We want the share of N replaced by As that brings the transverse speed of sound of BN (zinc blende) to 4.514 km/s, give or take 0.200 km/s. Calculations with PET-OMAD-S, run in UPET, are used to find it. For reference, the available settings are 0, 25, 50, 75 and 100 %, and no others.

At 0 % the calculation returns 9.790 km/s. As the opening run used the end-most setting and the result was too high, the search can only go one way from here. 25 % gave 6.910 km/s. On a straight line through the last two results, the target would lie at about 46 %. The nearest setting to hand is 50 %. It gives 5.312 km/s. Right direction, too short a step. Moving on to 100 % gives 4.543 km/s. That is within the tolerance of the target, so the search stops here after four runs.